**Finding the pressure at which ScB2 (P6/mmm) reaches a target volume per atom**

Which pressure gives ScB2 (P6/mmm) a volume per atom of 9.190 Å³? We accept results within 0.040 Å³. The calculations use SIESTA with LDA. The available settings are 0, 5, 10, 15 and 20 GPa. Runs at any other setting are not possible.

The first setting is 15 GPa. It gives 8.994 Å³.

From physics we know that pressure lowers the volume per atom. The current value is too low, so we move to 10 GPa. The result is 9.165 Å³. It is within the tolerance. So two runs were enough to reach the target.